Target: a density of 7.80 g/cm³ for Mn2Co2N (P4/mmm), within 0.02 g/cm³. The setting varied is biaxial strain in the (110) plane, and each run uses PBEsol in GPAW 26.7.0. Only the following settings can be calculated: -2, -1, 0, +1 and +2 %.

At -1 %, the first result is 8.05 g/cm³.
Current value: too high. As stretching a crystal usually lowers its density, the search turns to +1 %, which returns 7.84 g/cm³.
The last step helped but did not reach the target. The next run, at +2 %, gives 7.73 g/cm³.
The target of 7.80 g/cm³ sits between the results for +1 % and +2 %, two neighbouring settings, and neither is close enough. +1 % gives the nearer value, 7.84 g/cm³. A linear fit between the two suggests about +1.4 %.